### A search of crystals of space group Immm for a given volume per atom

Among 12 crystals of space group Immm, one is to be found whose volume per atom equals 22.13 Å³ within a tolerance of 0.30 Å³. The candidates are calculated one after another, with PBE+U in VASP. Values of mean atomic mass, already available for all candidates, are listed here.

| candidate | mean atomic mass (u) |
|---|---|
| SrEu2Ni6As6 | 80 |
| SrEu2Co6P6 | 62 |
| SrCaMn4O8 | 34 |
| Eu3Zn4Si4 | 75 |
| GdTbPt2Si4 | 102 |
| Gd3Ga8Au3 | 116 |
| Ba3Mn2O5 | 60 |
| LaGd2Al4Au4 | 123 |
| Gd3In5Ir6 | 157 |
| Gd2ErGa8Ni3 | 87 |
| BaSrV2O7 | 40 |
| Gd3Ag4Ge4 | 109 |

The selection is guided by earlier results for crystals of space group Immm, in which a higher mean atomic mass mostly accompanies a larger volume per atom.

For Gd2ErGa8Ni3, taken first, the volume per atom comes out as 17.48 Å³. As the result is too low, LaGd2Al4Au4 is taken next, its mean atomic mass of 123 u being higher. The calculation gives 22.15 Å³. Since the target of 22.13 Å³ is met within the tolerance, this crystal is taken as the answer.